Finding the pressure at which Li2BiSbS4 (Pmma) reaches a given lattice parameter c

The task is to determine at which pressure the lattice parameter c of Li2BiSbS4 (Pmma) comes to 11.16 Å within 0.01 Å. Each run is an r2SCAN calculation in VASP 6.6.1. In this exercise the calculations can be carried out only at the settings 0, 0.5, 1 and 1.5 GPa, so the answer must be chosen from among these values.

A first calculation at 1 GPa yields 11.08 Å. At this stage the value is too low. It is known that pressure usually shortens the lattice parameters, and so the setting 0.5 GPa should bring the value closer to the target. The run gives 11.11 Å. A straight line through the last two runs reaches the target at about -0.33 GPa. The nearest available setting is 0 GPa, and it gives 11.15 Å. That settles it: 0 GPa gives 11.15 Å, which meets the target of 11.16 Å after three runs.

The following table brings the runs together in the order in which they were made, so the steps of the exercise can be followed at a glance.

```
pressure (GPa),c (Å)
1,11.08
0.5,11.11
0,11.15
```